## Finding the pressure that gives Pd3Se2 (R32) a target volume per atom

We determine, through calculations with HSEsol in the unnamed plane-wave code, the pressure at which the volume per atom of Pd3Se2 (R32) equals 17.374 Å³ within 0.060 Å³. Only the settings 0, 2.5, 5, 7.5 and 10 GPa were available for the calculations, and any answer must be drawn from them.

Starting at 0 GPa, the calculation returns 18.128 Å³. The value so far was too high. Because pressure lowers the volume per atom, the next run used 5 GPa, which gave 17.408 Å³. The value is therefore acceptable, and the search concludes after two runs in total.